Here the task is to find the biaxial strain in the (010) plane that brings the in-plane stress of Nb2O5 (Pmm2) to -4.5 GPa, with a tolerance of 0.4 GPa. The runs are done with SevenNet-0 in SevenNet. My calculations are limited to the following settings: -1, -0.5, +0.5 and +1 %.

To start, I take +0.5 % and get 2.2 GPa. Since the value is too high and more stretching needs more tensile stress, I shift to -0.5 %. The result there is -2.2 GPa. Drawing a straight line through the last two results, I expect the target near -1.02 %. I take the closest available setting, -1 %, and get -4.5 GPa. This is near enough to -4.5 GPa, and the search is finished.